### Selecting from crystals of space group Cmcm that contain sulfur by density

Which of 10 crystals of space group Cmcm that contain sulfur has a density of 4.85 g/cm³, within 0.10 g/cm³? To answer this, we calculate the density with MACE-MPA-0 in MACE 0.3.16, one candidate at a time.

We start from the mean atomic mass, which is known for all candidates. It is listed here:

| candidate | mean atomic mass (u) |
|---|---|
| SrCoSO | 48.65 |
| MgSO4 | 20.06 |
| ScBiSO2 | 63.60 |
| FeSO4 | 25.32 |
| CaTe4S | 97.09 |
| RbFe2S3 | 48.89 |
| SnS | 75.38 |
| Na2SO4 | 20.29 |
| BaMgSO | 52.42 |
| Sn2PbSeS2 | 97.95 |

Since earlier results for crystals of space group Cmcm that contain sulfur show that a higher mean atomic mass mostly goes with a higher density, we can use the mean atomic mass to guide the choice.

1. First we calculate Na2SO4 and obtain 2.56 g/cm³.
2. That is too low, so the next candidate should have a higher mean atomic mass: SnS, at 75.38 u. It gives 4.89 g/cm³.

Since the result lies within the tolerance of the target, this is the crystal we were searching for.